Here the aim is to find, among 11 films with (100) faces that contain antimony, one with a work function of 3.541 eV, within 0.050 eV. The calculations use r2SCAN in the unnamed plane-wave code and cover one candidate at a time.

For each candidate, the mean nearest-neighbour distance is already known from earlier calculations. The following table gives these values.

| candidate | crystal structure | film | mean nearest-neighbour distance (Å) |
|---|---|---|---|
| InPd6Sn2Sb3(100) | – | 8 Å, Sn at the surface | 2.6932 |
| Cu3SbSe4(100) | I-42m | 8.4 Å | 2.3875 |
| Ga3Sb2N(100) | I-4m2 | 7.8 Å | 2.2835 |
| InPd2Sb(100) | – | 8 Å, In at the surface | 2.6859 |
| Cu3SbTe4(100) | I-42m | 12.1 Å | 2.5556 |
| YScSb(100) | P4/nmm | 8.6 Å | 3.0522 |
| InAu2Pd6Sb3(100) | – | 8 Å, Au at the surface | 2.6911 |
| La2SbTe3(100) | P4/nmm | 6.6 Å | 3.1339 |
| Al2InPd6Sb3(100) | – | 8 Å, Al at the surface | 2.6361 |
| SrCu2Sb2(100) | P4/nmm | 6.8 Å | 2.7485 |
| Zr2Sb(100) | I4/mmm | 8.2 Å | 2.9372 |

Earlier results for films with (100) faces that contain antimony show that those with a larger mean nearest-neighbour distance mostly have a smaller work function. This guides the choice.

The search begins with Cu3SbTe4(100), which gives 5.035 eV. The result is too high. The next candidate is YScSb(100), with a larger mean nearest-neighbour distance of 3.0522 Å. It gives 3.519 eV. This crystal fits. Two runs were made in all.